I want to find the pressure at which Ti4Al2CN (P-3m1) has a lattice parameter c of 13.492 Å, within 0.010 Å. For this I use PBEsol in VASP. The runs I have available cover 0, 2.5, 5, 7.5 and 10 GPa and nothing in between.

My first calculation is at 0 GPa. It gives 13.563 Å. So far the result is too high, and I know that pressure usually shortens the lattice parameters. That points me to 5 GPa. It gives 13.426 Å. A linear estimate based on the last two runs points to about 2.6 GPa. At 2.5 GPa, the nearest available setting, the result is 13.492 Å. That meets the target 13.492 Å within the tolerance, and I stop.